Which of 13 crystals that contain antimony has a band gap of 2.266 eV, within 0.060 eV? We calculated the band gap one candidate at a time with r2SCAN0 in VASP 6.6.1. Each structure was first relaxed with PBEsol, and these calculations started from the result. The candidates and their known mean atomic mass are as follows.

```
candidate              mean atomic mass (u)
ScPdSb (half-Heusler)                  91.0
NaLi2Sb (Heusler)                      39.7
B3SbAsP (P3m1)                         43.3
ZrCoSb (half-Heusler)                  90.6
Al6Sb2AsP3 (Pm)                        47.8
AlBSb2 (P-4m2)                         70.3
Ga3SbAsP (P3m1)                        72.8
SrHfSb2Te2 (P4mm)                     127.5
K2ZnCdSb2 (P-6m2)                      83.3
Al4InSb2As3 (Cm)                       69.1
Al3In2Sb2As3 (Cm)                      77.9
KMgSb (P4/nmm)                         61.7
In6SbAs2P3 (P-4m2)                     87.8
```

For crystals that contain antimony, earlier results show a smaller band gap mostly where the mean atomic mass is higher, so this trend guides the search. A first calculation for AlBSb2 yields a band gap of 1.343 eV. Too low, so a lower mean atomic mass was needed next. B3SbAsP, with a mean atomic mass of 43.3 u, yields 1.875 eV. The result is under the target, so the next choice was NaLi2Sb, with its lower mean atomic mass of 39.7 u. It gives 2.275 eV. The target, 2.266 eV, is thus matched within the tolerance, and the search ends with this crystal after three runs.